Ca3WO6 (R-3): finding the pressure that gives a chosen lattice parameter c

We seek the pressure at which the lattice parameter c of Ca3WO6 (R-3) comes to 10.76 Å, within 0.02 Å. Each run is a calculation with PBEsol in SIESTA. Calculations can be run only at the settings 0, 4, 8 and 16 GPa.

A first calculation at 0 GPa gives 10.97 Å. The value so far is too high. It is known that pressure usually shortens the lattice parameters. The next setting is therefore 4 GPa, on the side this points to. It gives 10.83 Å.

The target is still ahead. The next setting, 8 GPa, gives 10.71 Å. The settings 4 GPa and 8 GPa are neighbours in the list of those available. The target of 10.76 Å lies between their results. Neither result falls within the tolerance. The closer of the two is 8 GPa, with 10.71 Å. A straight line between the two results reaches the target at about 6.3 GPa.